Which of 11 crystals that contain tin has an effective electron mass of 0.570 mₑ, within 0.020 mₑ? The effective electron mass is calculated with AM05 in SIESTA, one candidate at a time.

For each candidate, the band gap from earlier calculations is given in the table.

| candidate | structure | band gap (eV) |
|---|---|---|
| CsSnI2Cl | Pmmm | 1.71 |
| Mg2ZrSnO6 | P4/mmm | 0.93 |
| Cd2GeSnO6 | R3 | 0.56 |
| ZnCdSn2O6 | R3 | 1.08 |
| SnSiO4 | C222_1 | 2.81 |
| SnO2 | P6_222 | 1.70 |
| Mg2SiSnO6 | Cm | 2.00 |
| CaSn2PbO6 | P4/mmm | 0.95 |
| LaNbSn2O6 | C2/m | 1.63 |
| Si2GeSnO8 | Cmm2 | 1.89 |
| Ti2GeSnO8 | Pmmm | 1.11 |

Among crystals that contain tin, a larger band gap has mostly gone with a larger effective electron mass in earlier results, and the search uses this as a guide.

A first calculation for Mg2SiSnO6 gives 0.399 mₑ. This is too low, so a crystal with a larger band gap is next: SnSiO4, with a band gap of 2.81 eV. It gives 0.567 mₑ. This crystal meets the target of 0.570 mₑ within the tolerance, and the search stops.